### Screening crystals that contain zirconium by minimum direct gap

This part of the data set looks for a crystal among 12 crystals that contain zirconium whose minimum direct gap is 2.56 eV, to within 0.10 eV. Candidates are calculated one after the other with WC in FLEUR. The crystal structures used here had already been relaxed with LDA before these calculations were run.

Each candidate's mean atomic mass was already known, and these values are collected below.

```
candidate                  mean atomic mass (u)
ZrHfO4 (Pmmn)                                56
MgZrO3 (Amm2)                                33
ZrO2 (P2_1/c)                                41
BaZrO3 (cubic perovskite)                    55
SrCaZr2O6 (Imm2)                             41
ZrTiO4 (Cmmm)                                34
ZrHfO4 (P-4m2)                               56
Zr3N4 (Fd-3m)                                47
ZrGeO3 (Amm2)                                42
ZrGeO4 (Pmmn)                                38
Ba2ZrTiO6 (Fm-3m)                            51
SrZrO3 (Amm2)                                45
```

Earlier results for crystals that contain zirconium show that those with a higher mean atomic mass mostly have a larger minimum direct gap, and this guided the choice of candidates. For BaZrO3, the first crystal tried, the result is 3.39 eV. Since the value lies above the target, the search moves to a lower mean atomic mass and takes Zr3N4 (47 u), which yields 0.64 eV. A linear estimate from the last two results suggests a mean atomic mass of about 53 u. Among the crystals not yet calculated, Ba2ZrTiO6 is the closest, at 51 u, and its result is 2.44 eV. The search ended after three runs without a match. Taken together, the results so far and the rule that guided the search point to a crystal with a mean atomic mass between 51 u and 55 u, but none of the untried candidates falls in that range. The closest result was that of Ba2ZrTiO6, at 2.44 eV.